Finding the pressure that gives ZnW6SiSe6 (P-6) a target lattice parameter a

At which pressure does the lattice parameter a of ZnW6SiSe6 (P-6) reach 8.1497 Å, within 0.0600 Å? Calculations with GFN1-xTB in tblite 0.8.0 answer this. Calculations are available only at the following settings: 0, 3, 6 and 9 GPa.

At 0 GPa, the result is 8.4050 Å. So far the result is too high. It is known that pressure usually shortens the lattice parameters. The search therefore continues with 6 GPa and obtains 7.9573 Å.

From the last two runs, a linear estimate gives about 3.4 GPa. The closest available setting, 3 GPa, yields 8.2685 Å. The search ends without a match. Settings 3 GPa and 6 GPa are neighbours, and their results enclose the target of 8.1497 Å, yet both miss the tolerance. Closest is 3 GPa at 8.2685 Å. Linear interpolation places the target near 4.1 GPa.